r2SCAN calculations in the unnamed plane-wave code, one candidate at a time, are used to find which of 11 crystals that contain phosphorus has an effective electron mass of 0.47 mₑ to within 0.01 mₑ.

The table lists the band gap of each candidate, taken from earlier calculations.

| candidate | band gap (eV) |
|---|---|
| Ga2AsP (P2_1/m) | 0.69 |
| Al3Ga3AsP5 (P3m1) | 1.61 |
| Al3GaSb3P (R3m) | 0.70 |
| AlB2SbP2 (P3m1) | 0.59 |
| In3As2P (Pmm2) | 0.35 |
| MgP2O6 (C2/m) | 5.88 |
| MgZn2P2 (P-3m1) | 0.93 |
| Al3GaSb3P (Pm) | 0.76 |
| CuAg2PS4 (I-4) | 1.51 |
| Al6Sb5P (Pmm2) | 0.99 |
| Al6Sb3AsP2 (P31m) | 0.77 |

In earlier results for crystals that contain phosphorus, band gap and effective electron mass mostly rise together: a larger band gap goes with a larger effective electron mass. The next candidate is chosen on that basis. The first candidate is AlB2SbP2. Its effective electron mass comes out as 0.36 mₑ. Too low, so a crystal with a larger band gap is next: Al3Ga3AsP5 (band gap 1.61 eV). It gives 0.32 mₑ. The result for Al3Ga3AsP5 moved away from the target, against the rule of thumb. Band gap is not all that counts. The search continues. To bring the value up, MgP2O6 is chosen for its larger band gap (5.88 eV). Result: 0.47 mₑ. This crystal is the one that was looked for, and the search ends.